Using PET-MAD-S 1.6 in UPET, we calculate the longitudinal speed of sound of one candidate after another from 11 crystals of space group P-6m2 until one comes within 0.20 km/s of 3.37 km/s.

The table below gives the mean atomic mass of each candidate, which is known in advance.

```
candidate  mean atomic mass (u)
Sc2AgSnN4                  46.6
HfNb3N4                    64.2
SrCdSi                     76.0
TiAl2Cu                    41.3
BaAlPb                    123.8
PtRu9                     110.5
GaAg2Sn                   101.0
Na6BiAs                    52.7
BaScGeH                    64.0
NbVCN                      42.5
ZrTi7S8                    42.7
```

For crystals of space group P-6m2, previous results indicate that the longitudinal speed of sound is mostly lower where the mean atomic mass is higher. The search makes use of this when choosing the next crystal.

The search begins with HfNb3N4, for which the calculation gives 7.08 km/s.

As the result lies above the target, the next choice is PtRu9, with a higher mean atomic mass of 110.5 u. It gives 5.82 km/s.

Since the value exceeds the target, the next candidate should have a higher mean atomic mass. This is BaAlPb, at 123.8 u, which yields 3.35 km/s.

That matches the target, 3.37 km/s, and the search ends here.